Finding a target formation energy among crystals that contain lanthanum

I look among 14 crystals that contain lanthanum for one with a formation energy of -0.53 eV/atom, within 0.10 eV/atom. Each candidate is calculated separately with MACE-MPA-0 in MACE. For each candidate, the volume per atom is known from earlier work, and I collect the values in the following table.

| candidate | volume per atom (Å³) |
|---|---|
| La2CuAgGe4 (P-4m2) | 22.8 |
| La2YTaO7 (Cmmm) | 15.0 |
| LaPt2Si2 (I4/mmm) | 18.4 |
| LaCoP3 (C2/m) | 21.1 |
| LaAuO2 (Pnnm) | 17.4 |
| La3Y3Ta2O14 (C2) | 14.6 |
| LaCuSO (P4/nmm) | 17.1 |
| Sr3LaTaAl3O12 (Amm2) | 11.8 |
| LaTaO4 (P2/c) | 14.1 |
| La4Zr3HfO14 (R-3m) | 14.6 |
| LaMnCo (Imma) | 17.8 |
| CsLaTa2O6 (Fm-3m) | 13.8 |
| La3YTa2Nb2O16 (C2) | 13.8 |
| LaBiTe2O (P4/nmm) | 29.6 |

Among crystals that contain lanthanum, earlier results show that a larger volume per atom mostly comes with a higher formation energy. So I use the volume per atom to decide which candidate to try.

My first calculation is for La2YTaO7, which gives -3.49 eV/atom. Too low. The next candidate should have a larger volume per atom, so I pick La2CuAgGe4 (22.8 Å³), which gives -0.43 eV/atom. This is the crystal I was looking for, so the search ends after two runs.